# Finding the right biaxial strain in the (0001) plane for the density of MgSiAsP (R3m)

Our aim was to tune the biaxial strain in the (0001) plane until the density of MgSiAsP (R3m) came within 0.010 g/cm³ of 2.840 g/cm³. All runs were done in GPAW 26.7.0 with PBEsol. Only the settings -3, -1.5, 0, +1.5 and +3 % were possible for the runs.

At 0 %, the result is 2.957 g/cm³.

So far the value is too high. We know that stretching a crystal usually lowers its density, so the next step was +3 %, which gave 2.837 g/cm³.

This is close enough to 2.840 g/cm³, and we are done after two runs.